## A survey of crystals of space group R3c for a chosen band gap

To find which of 11 crystals of space group R3c reaches a band gap of 1.76 eV within 0.10 eV, the candidates are calculated one after another with VASP 6.6.1 at the revTPSS level. The crystal structures used here had previously been relaxed with PBEsol.

The following table records the mean atomic mass, already known for every candidate.

\begin{tabular}{lr}
\hline
candidate & mean atomic mass (u) \\
\hline
BiFeO3 & 62.6 \\
AgNO3 & 34.0 \\
FeSbO3 & 45.1 \\
RuBiO3 & 71.6 \\
ScInO3 & 41.6 \\
GaInO3 & 46.5 \\
AlInO3 & 38.0 \\
VInO3 & 42.8 \\
TiGaO3 & 33.1 \\
LiNbO3 & 29.6 \\
ScAlO3 & 24.0 \\
\hline
\end{tabular}

The choice of candidates was guided by earlier results for crystals of space group R3c, in which a higher mean atomic mass is mostly accompanied by a smaller band gap.

1. Beginning with RuBiO3, one obtains a band gap of 0.00 eV.
2. Since the target is undershot, the next candidate is BiFeO3, whose mean atomic mass is lower at 62.6 u, and it returns 0.00 eV.
3. As the result falls short of the target, the search turns to a crystal with a lower mean atomic mass, namely GaInO3 (46.5 u), and obtains 1.76 eV.

This crystal is therefore the one that was sought, and the search ended there.